The aim is to find the share of Cl replaced by H at which KCl (rock salt) has a volume per atom of 30.384 Å³, to within 0.400 Å³. The runs use PBEsol in Quantum ESPRESSO. We can only run the calculations at 0, 25, 50, 75 and 100 %.

We start at 50 % and get 27.417 Å³. That is too low. One run does not show which way to go, so a second run follows at 25 %. It gives 28.951 Å³.

Following a straight line through the two latest results, the target should lie near 2 %. The run at 0 %, the nearest setting, gives 30.138 Å³. This meets the target of 30.384 Å³ within the tolerance. The search is complete.